We want the biaxial strain in the (0001) plane at which SiGeO4 (P6_3) has a density of 2.897 g/cm³. A tolerance of 0.009 g/cm³ is allowed. The runs use CHGNet 0.3.0+D3(BJ) in the chgnet package. The setting is limited to a fixed set. It can take -3, -2, -1 and 0 %, and nothing in between.

First run: 0 %. Result: 2.783 g/cm³. We try -1 % next, because the value is too low and stretching a crystal usually lowers its density. The run gives 2.829 g/cm³. That moved toward the target but did not reach it. We continue to -2 %, which gives 2.874 g/cm³. The value moved the right way. It is still short of the target. At -3 %, further on, it is 2.918 g/cm³. The neighbours -3 % and -2 % enclose the target of 2.897 g/cm³. Still, neither result is within the tolerance. The best available setting is -3 %, with 2.918 g/cm³. A linear estimate places the target at roughly -2.5 %.